The question is at which strain along [0001] under uniaxial stress the mean nearest-neighbour distance of Ti5Ga4 (P6_3/mcm) reaches 2.6337 Å, within 0.0010 Å. I answered it with PBEsol calculations in GPAW. The choice is limited to 0, +1, +2 and +3 %, so any answer has to be one of those.

I started at 0 %, which gives 2.6259 Å. At this point the result is too low. The physics helps here: stretching a crystal usually moves its atoms apart. So +1 % is the sensible next step, and it returns 2.6309 Å.

The linear estimate through the last two runs is about +1.6 %. Running the nearest setting, +2 %, gives 2.6357 Å. So the search finishes without a setting that works. The target 2.6337 Å lies between the values for the adjacent settings +1 % and +2 %, and neither is within tolerance. +2 % is the nearer of the two at 2.6357 Å. Drawing a straight line between them gives an estimate of about +1.6 %.

The table below lists every run from above in the order it was carried out.

```
strain (%),mean nearest-neighbour distance (Å)
0,2.6259
1,2.6309
2,2.6357
```